### A search among silicon-doped crystals that contain arsenic for a chosen substitution energy

The task is to identify, from 12 silicon-doped crystals that contain arsenic, a crystal whose substitution energy equals 0.6 eV within 0.1 eV. I proceed candidate by candidate, calculating the substitution energy with PET-MAD-S 1.6 in UPET. I begin with the change in volume per atom of the candidates, known from earlier calculations and given in the table below.

```
candidate    crystal structure                      defect  change in volume (%)
Ga3AlAs4                  Pmm2  Si-doped, cell of 32 atoms                −0.312
GaInAsP                     Pm  Si-doped, cell of 24 atoms                −0.320
Ga3AsPN                   P3m1  Si-doped, cell of 24 atoms                 0.607
TaCd2SbAs4                Pmm2  Si-doped, cell of 32 atoms                −1.393
TaNbAsP                   Imm2  Si-doped, cell of 36 atoms                −0.216
ZnSnAs2                  I-42d  Si-doped, cell of 32 atoms                −1.958
Ga3In3As4P2               C222  Si-doped, cell of 24 atoms                 0.532
Al3Ga4As7                   Cm  Si-doped, cell of 28 atoms                −0.409
AlIn2As3                 I-4m2  Si-doped, cell of 30 atoms                −0.281
Al6SbAs4P                 P3m1  Si-doped, cell of 48 atoms                 0.121
Ga3AsP2                 Cmc2_1  Si-doped, cell of 24 atoms                −0.707
In2SbAs                    R3m  Si-doped, cell of 28 atoms                −1.955
```

Earlier results for silicon-doped crystals that contain arsenic show that those with a larger change in volume per atom mostly have a higher substitution energy. I use this to guide the choice of the next candidate.

1. A first calculation, for Si-doped Ga3AlAs4, gives 0.8 eV.
2. Too high. The next choice is therefore Si-doped Ga3AsP2, with a smaller change in volume per atom of −0.707 %. Its result is 0.8 eV.
3. As the value is too high, I went on to Si-doped TaCd2SbAs4, whose change in volume per atom of −1.393 % is smaller. The calculation gives 0.6 eV.

I stop here, since this crystal meets the target of 0.6 eV.